## How I found the biaxial strain in the (001) plane for a chosen band gap in La2MgTiO6 (P2_1/c)

Here the goal is a band gap of 3.233 eV for La2MgTiO6 (P2_1/c), to within 0.008 eV, by adjusting the biaxial strain in the (001) plane. I did the calculations with PBE in VASP. I can only run the calculations at -3, -1.5, 0, +1.5 and +3 %, so the answer has to come from one of those settings.

My first run was at 0 %, which gives 3.197 eV. The value is below the target, and with a single point I can't tell the direction, so I tried +3 % next, which gives 3.025 eV. The change moved away from the target, so the next run was at -3 %, in the other direction, which gives 3.259 eV.

The target falls between -3 % and 0 %. At -1.5 %, between them, I get 3.239 eV. Since this is within the tolerance, I ended the search here. An interpolation between the runs puts the exact value of 3.233 eV at about -1.29 %.